## Search over thickness of a film with (001) faces for a target density of states near the Fermi level in WMo (P2_1/m)

At which thickness of a film with (001) faces does the density of states near the Fermi level of WMo (P2_1/m) come to 0.766 states/eV per atom, within 0.020 states/eV per atom? The question was answered with PBEsol calculations carried out in VASP. Runs are available at 5.1, 10.3, 15.4 and 20.5 Å and at no other settings, which means the setting in question can only be one of these.

The first run, at 20.5 Å, gives 0.653 states/eV per atom.

The first run sat at one end of the available settings, and its value came out too low. That left settings on one side only, so the search moved to 15.4 Å, which gave 0.655 states/eV per atom.

The last step went in the right direction but not far enough, so the next run goes further, to 10.3 Å, and gives 0.755 states/eV per atom.

The result is within the tolerance of the target, which concludes the search.